# Screening crystals with the cubic perovskite structure for a target bulk modulus

This entry records a search among 15 crystals with the cubic perovskite structure for one with a bulk modulus of 174.0 GPa, within 5.0 GPa. Candidates are calculated one after another with LDA, using VASP 6.6.1.

The candidates and their mean nearest-neighbour distance, taken from earlier calculations, are shown below.

| candidate | mean nearest-neighbour distance (Å) |
|---|---|
| BaTaO3 | 2.19 |
| BaPbO3 | 2.30 |
| CaTiO3 | 2.06 |
| RbAgF3 | 2.30 |
| NaMoO3 | 2.08 |
| BaZrO3 | 2.25 |
| PbTiO3 | 2.11 |
| SrSnO3 | 2.19 |
| KTaO3 | 2.15 |
| LiTaO3 | 2.12 |
| NaMoS3 | 2.52 |
| NaTaO3 | 2.12 |
| BaFeO3 | 2.09 |
| GeSnO3 | 2.16 |
| NaMoN3 | 2.12 |

Candidates are picked using a trend seen in earlier results for crystals with the cubic perovskite structure, where a larger mean nearest-neighbour distance mostly goes with a lower bulk modulus. Starting with KTaO3, the result is 218.4 GPa. Too high, so BaZrO3 is chosen next for its larger mean nearest-neighbour distance of 2.25 Å. Its result is 174.7 GPa. This is the crystal that matches 174.0 GPa, so the search finishes here.